Screening films that contain yttrium for a target band gap

Of 11 films that contain yttrium, which reaches a band gap of 4.16 eV (tolerance 0.20 eV)? Each candidate is calculated in turn with PBEsol in VASP. Mean nearest-neighbour distance of each candidate, from earlier calculations:

```
candidate,crystal structure,film,mean nearest-neighbour distance (Å)
Y3AlO6(010),Cm,3.5 Å,1.97
YSb(001),rock salt,15.3 Å,3.02
YTaO4(010),P2/c,10.8 Å,1.96
YScO3(11-20),R3c,11.1 Å,2.08
Y2O3(0001),P-3m1,5.9 Å,2.27
YScAlN3(11-20),P3m1,4.8 Å,2.05
YSn3(111),Cu3Au type,8.0 Å,3.18
Y2MgC2(11-20),P-6m2,5.6 Å,2.23
YN(001),rock salt,4.9 Å,2.25
Y2Ni2BiSb(11-20),R3m,4.5 Å,2.53
Y2ScGaN4(11-20),–,"8 Å, Ga at the surface",2.03
```

Earlier results for films that contain yttrium show that a larger mean nearest-neighbour distance mostly goes with a smaller band gap. This guides the choice of the next candidate.

Starting with YSb(001), the band gap comes out as 0.00 eV. Being below the target, this result points to a crystal with a smaller mean nearest-neighbour distance. Y2ScGaN4(11-20), whose mean nearest-neighbour distance is 2.03 Å, gives 1.37 eV. A smaller mean nearest-neighbour distance should raise the result. Candidate YTaO4(010) (1.96 Å) gives 4.09 eV. Search complete after three runs: YTaO4(010), with 4.09 eV.